We ask at which share of Mg replaced by Zn the formation energy of Mg3As2P4 (P-43m) reaches -0.108 eV/atom within 0.010 eV/atom, and answer this with LDA calculations in VASP 6.6.1. We compute this quantity only at 0, 33.3, 66.7 and 100 %.

The first run, at 66.7 %, gives 0.046 eV/atom. Being too high, this result needs a second run to indicate the direction. At 100 %, we obtain 0.122 eV/atom. The last step goes the wrong way, so we move to 0 %, on the other side, which gives -0.107 eV/atom. This run satisfies the tolerance and completes the search.